## Selecting crystals of space group R-3m by linear thermal expansion coefficient at 300 K

This entry searches 11 crystals of space group R-3m for a linear thermal expansion coefficient at 300 K of 10.57 ×10⁻⁶/K within 0.60 ×10⁻⁶/K. Each candidate is calculated in turn with PET-OMAD-S in UPET 0.3.1.

Known bulk modulus of the candidates, from earlier calculations:

| candidate | bulk modulus (GPa) |
|---|---|
| ScAlIn2N4 | 199.5 |
| Ba2PI | 24.8 |
| NaSbN2 | 104.5 |
| Li3Ga2 | 38.5 |
| KYS2 | 44.1 |
| Ta2AlB6 | 239.3 |
| LuHf2B6 | 250.3 |
| Ta2VB6 | 252.8 |
| TiV2B6 | 251.7 |
| CaSi2 | 62.2 |
| CdPbSe2 | 57.1 |

In earlier results for crystals of space group R-3m, those whose bulk modulus is higher mostly have a smaller linear thermal expansion coefficient at 300 K. The selection follows this rule, restricted to crystals of space group R-3m.

Starting with CdPbSe2, the calculated linear thermal expansion coefficient at 300 K is 21.07 ×10⁻⁶/K. Above target, so a higher bulk modulus is needed. ScAlIn2N4, at 199.5 GPa, gives 10.00 ×10⁻⁶/K. This matches the target of 10.57 ×10⁻⁶/K within the tolerance, so the crystal is the one looked for.